Searching crystals that contain oxygen for a target mean nearest-neighbour distance

Among 13 crystals that contain oxygen, we seek one whose mean nearest-neighbour distance equals 2.0763 Å within 0.0300 Å. The mean nearest-neighbour distance is computed with N12 in VASP, for a single candidate per run.

The following table gives the known mean atomic mass of the candidates.

| candidate | structure | mean atomic mass (u) |
|---|---|---|
| BaO | rock salt | 76.66 |
| SiO2 | C222_1 | 20.03 |
| Li2O | rutile | 9.96 |
| Na2O | rutile | 20.66 |
| BeO | rock salt | 12.51 |
| SrO | rock salt | 51.81 |
| TiZn2PbO6 | R3 | 48.18 |
| Zr2GeSnO8 | I-4 | 41.81 |
| BaSrTi2O6 | R3m | 41.67 |
| Ca3NbVO8 | Cm | 30.16 |
| BaZn3O4 | Cmmm | 49.68 |
| Rb2KTaNb2O9 | P3m1 | 48.05 |
| CaSiO3 | cubic perovskite | 23.23 |

Earlier results for crystals that contain oxygen show that those with a higher mean atomic mass mostly have a larger mean nearest-neighbour distance. This guides the choice of the next candidate. The first calculation, for SrO, gives 2.5633 Å. That is too high, so a crystal with a lower mean atomic mass is next: CaSiO3, with a mean atomic mass of 23.23 u. It gives 1.9200 Å. A straight line through the two latest points gives a mean atomic mass of about 30.17 u. The nearest candidate left is Ca3NbVO8 (30.16 u), which gives 1.8761 Å. Contrary to the rule of thumb, Ca3NbVO8 took us further from the target. The mean atomic mass evidently does not decide everything, and the search goes on. We are below the target and go to a higher mean atomic mass: the calculation for Zr2GeSnO8, with a mean atomic mass of 41.81 u, yields 1.9145 Å. We are below the target and go to a higher mean atomic mass: the calculation for BaZn3O4, with a mean atomic mass of 49.68 u, yields 2.0851 Å. The search is complete: this is the crystal we were after, found after five runs.